Screening crystals that contain nitrogen for a target elastic constant C44

The question is which of 10 crystals that contain nitrogen has an elastic constant C44 of 133.98 GPa, within 5.00 GPa. The elastic constant C44 is calculated for one candidate at a time, with PET-OMat-S in UPET. The table below gives the formation energy for each candidate. These values come from earlier calculations.

```
candidate  structure  formation energy (eV/atom)
BN          wurtzite                       -1.24
TiVCrN3        P-3m1                       -1.09
Al2PN           R-3m                       -0.48
AlInSbN          R3m                       -0.02
Zr2Ti2CN3        R3m                       -1.55
Ti3N          P6_322                       -1.01
Hf2Ti2VN5       I4mm                       -1.62
YSc4N5          R-3m                       -1.90
GaCo2NiN      P4/mmm                       -0.16
TaNbCN        P4/mmm                       -0.77
```

Among crystals that contain nitrogen, a higher formation energy mostly goes with a lower elastic constant C44. Earlier results show this. We use it to choose the next candidate.

First, Hf2Ti2VN5 is calculated. Its elastic constant C44 is 104.62 GPa.

Since the result is too low, the next candidate has a lower formation energy. It is YSc4N5, whose formation energy is -1.90 eV/atom. The calculation gives 137.22 GPa.

The value meets the target of 133.98 GPa. The search ends with this crystal.